Target density within crystals that contain nitrogen: candidate search

The density is calculated with PBE in VASP for one candidate at a time, until one of 14 crystals that contain nitrogen gives 3.343 g/cm³ within 0.200 g/cm³. The following table gives the mean atomic mass of each candidate, known in advance.

| candidate | structure | mean atomic mass (u) |
|---|---|---|
| Zn2Ga3Si3N8 | P1 | 33.52 |
| Zr3TiN4 | Pm-3m | 47.20 |
| Al3GaIn3B3N10 | P1 | 33.38 |
| Si7N | P-43m | 26.33 |
| HfPd2N4 | spinel | 63.91 |
| Al3In8N12 | Cm | 50.76 |
| Mg3Sn2N2 | C2/m | 48.34 |
| ScB2N3 | P6/mmm | 18.10 |
| B3N2 | P3m1 | 12.09 |
| HoMoN2 | P6/mmm | 72.22 |
| Ga4SbN3 | Pmm2 | 55.33 |
| Al3BN2 | P-4m2 | 19.96 |
| La3N2 | Cmmm | 88.95 |
| RbGe4N2 | I4/mmm | 57.71 |

For crystals that contain nitrogen, earlier calculations indicate that the density is mostly higher where the mean atomic mass is higher. Candidates are selected with this in mind.

Ga4SbN3 is calculated first, giving 6.081 g/cm³.

Too high. A lower mean atomic mass is chosen next, that of Al3BN2 (19.96 u), which yields 2.122 g/cm³.

From a straight line through the two latest results, a mean atomic mass of about 30.87 u is expected. Of the remaining crystals, Al3GaIn3B3N10 (33.38 u) is nearest, giving 4.923 g/cm³.

A linear estimate from the last two results places the target near a mean atomic mass of 25.81 u. The closest remaining candidate, Si7N at 26.33 u, yields 2.504 g/cm³.

The search was ended without a match. From the results obtained and the rule applied in the search, the wanted crystal is expected to have a mean atomic mass between 26.33 u and 33.38 u, but none of the untried candidates falls in this range. The closest value was found for Si7N, at 2.504 g/cm³.